### Tuning the density of Sr2TiSnO6 (Fm-3m) through the biaxial strain in the (110) plane

The density of Sr2TiSnO6 (Fm-3m) should come to 5.75 g/cm³, within 0.01 g/cm³. The question is which biaxial strain in the (110) plane achieves this, and PET-MAD-S 1.6+D3(BJ) calculations in UPET settle it. The calculations could be run only at -0.5, 0, +0.5 and +1 %.

We start at 0 %. The result is 5.79 g/cm³.

A known effect guides the next step: stretching a crystal usually lowers its density. The value so far is too high. So the search moves to +1 %. That run gives 5.71 g/cm³.

The last two runs define a straight line. It hits the target at roughly +0.50 %. At +0.5 %, the nearest setting, the value is 5.75 g/cm³.

This result is close enough to the target of 5.75 g/cm³. The search is over after three runs.